This memo records a search for the biaxial strain in the (001) plane at which YSe (rock salt) has a Fermi velocity of 8.544 ×10⁵ m/s, within 0.020 ×10⁵ m/s, using PBE in CP2K. Only the settings -3, -2, -1 and 0 % can be run.

The search starts at 0 %, which gives 8.423 ×10⁵ m/s. Result of the first run, made at an extreme setting: too low. This leaves settings on one side only. -2 % is run next and gives 8.659 ×10⁵ m/s.

By a linear estimate, the target lies at about -1.0 %. Running at the nearest available setting, -1 %, gives 8.552 ×10⁵ m/s. The target of 8.544 ×10⁵ m/s is met within tolerance, and the search stops here.